Searching among films that contain bismuth for a given minimum direct gap

We are given 16 films that contain bismuth and wish to find one whose minimum direct gap lies within 0.10 eV of 1.02 eV. The minimum direct gap is computed for a single candidate at a time, with r2SCAN in the unnamed code.

Earlier calculations have provided the mean nearest-neighbour distance for every candidate. These are collected in the following table.

| candidate | crystal structure | film | mean nearest-neighbour distance (Å) |
|---|---|---|---|
| AlInBiAs(11-20) | R3m | 6.7 Å | 2.567 |
| MgBi2O6(100) | P4_2/mnm | 4.9 Å | 2.028 |
| Sr2ZnBiP(010) | P2_1/m | 6.7 Å | 2.666 |
| Bi2SeO6(110) | Ccce | 8.0 Å | 1.885 |
| InBiS2(010) | P2_1/m | 11.1 Å | 2.574 |
| Sr2ScBiO6(11-20) | R-3 | 11.6 Å | 2.120 |
| SrAgBiSe3(010) | P2_1/m | 8.4 Å | 2.726 |
| LaBiTe2O(110) | P4/nmm | 8.5 Å | 2.635 |
| BiSb2I2Br(100) | P2_1 | 8.7 Å | 2.820 |
| InBiSbAs(11-20) | R3m | 4.1 Å | 2.743 |
| Sr2Ca2BiSbO(100) | I4mm | 9.5 Å | 2.728 |
| In3BiS6(010) | P2_1/m | 5.8 Å | 2.448 |
| SrBiIO2(100) | Cmcm | 5.9 Å | 2.449 |
| LaBiTeO2(100) | I4mm | 8.1 Å | 2.382 |
| K2ZnCdBi2(11-20) | P-6m2 | 4.8 Å | 2.893 |
| InBiO3(11-20) | R3c | 8.8 Å | 2.113 |

Earlier results for films that contain bismuth show that those with a larger mean nearest-neighbour distance mostly have a smaller minimum direct gap. We use this to guide the choice.

We begin with InBiO3(11-20), and its minimum direct gap is found to be 2.72 eV. That is too high, so we turn to a crystal with a larger mean nearest-neighbour distance: Sr2ZnBiP(010), whose mean nearest-neighbour distance is 2.666 Å. It gives 0.98 eV. That matches the target of 1.02 eV, so this crystal is the one sought.